Identification of a crystal with a given maximum zone-centre phonon frequency without LO shift from among crystals that contain gallium

Using PET-OMAD-S in UPET, the maximum zone-centre phonon frequency without LO shift is calculated for one candidate after another, in order to find which of 12 crystals that contain gallium reaches 551.83 cm⁻¹ within 10.00 cm⁻¹. The values of mean nearest-neighbour distance from earlier calculations are collected in the following table.

| candidate | mean nearest-neighbour distance (Å) |
|---|---|
| Al4Ga2As5N (P3m1) | 2.3140 |
| Zn4GaHgOs2 (R-3m) | 2.6044 |
| GaCdSbS4 (I-4) | 2.3786 |
| La2ScGa9 (P-3m1) | 2.8705 |
| Li2Ga2HgAs (P3m1) | 2.6612 |
| Ga2In2AsN3 (Cm) | 2.0842 |
| Al2GaSb3 (P3m1) | 2.6542 |
| GaAgSe2 (I-42d) | 2.4700 |
| NaGaTeSe (P4/mmm) | 2.8395 |
| ScGaSb2 (P3m1) | 2.6900 |
| AlGaIn2P4 (Pmm2) | 2.4172 |
| Ga3AsPN (P3m1) | 2.1786 |

Among crystals that contain gallium, the maximum zone-centre phonon frequency without LO shift has in earlier results mostly fallen as the mean nearest-neighbour distance rises, and the search is guided accordingly.

Starting with Li2Ga2HgAs, the calculated maximum zone-centre phonon frequency without LO shift is 270.47 cm⁻¹. To raise the result, the search moves to a smaller mean nearest-neighbour distance: Ga3AsPN, with 2.1786 Å, gives 550.57 cm⁻¹. The search is thus complete: this crystal meets the requirement within the tolerance.